### GaInBSb3 (Cm): volume per atom controlled by strain along [010] under uniaxial stress

We sought the strain along [010] under uniaxial stress at which the volume per atom of GaInBSb3 (Cm) reaches 27.817 Å³ within 0.020 Å³, using PET-OMat-S calculations in UPET 0.3.1. Calculations are available only at the following settings: -1, 0, +1 and +2 %.

At 0 %, the calculation gives 27.511 Å³. Because stretching a crystal usually gives it more volume, a value that is too low indicates on which side the target lies. The next run was therefore made at +2 % and yielded 27.804 Å³. This lies within the tolerance of the target value, and the search therefore stops here.